The question is which of 9 crystals of three elements has a Fermi velocity within 0.1 ×10⁵ m/s of 3.5 ×10⁵ m/s. Calculations with PBE in GPAW are made for one candidate after another.

The table below lists the mean nearest-neighbour distance for each candidate. The values come from earlier calculations.

| candidate | structure | mean nearest-neighbour distance (Å) |
|---|---|---|
| WMoSb2 | P-6m2 | 2.741 |
| MnCrAs2 | P-3m1 | 2.524 |
| TiAgRu2 | Heusler | 2.699 |
| Cu2AuSn | Heusler | 2.772 |
| NbMoN2 | Pmm2 | 2.204 |
| CdSiN2 | P-6m2 | 2.141 |
| FeNiB2 | Amm2 | 1.964 |
| V2CrFe | P4/mmm | 2.500 |
| Ta2RuRe | Heusler | 2.761 |

Earlier results for crystals of three elements show that those with a larger mean nearest-neighbour distance mostly have a higher Fermi velocity. This guides the choice of candidates.

1. The search starts with NbMoN2, which gives 4.4 ×10⁵ m/s.
2. Since the result is too high, CdSiN2 is chosen next for its smaller mean nearest-neighbour distance of 2.141 Å. It yields 4.0 ×10⁵ m/s.
3. Since the result lies above the target, a crystal with a smaller mean nearest-neighbour distance is taken next: FeNiB2, at 1.964 Å, which gives 3.4 ×10⁵ m/s.

With this result, the target of 3.5 ×10⁵ m/s is met within the tolerance. The crystal sought has thus been found.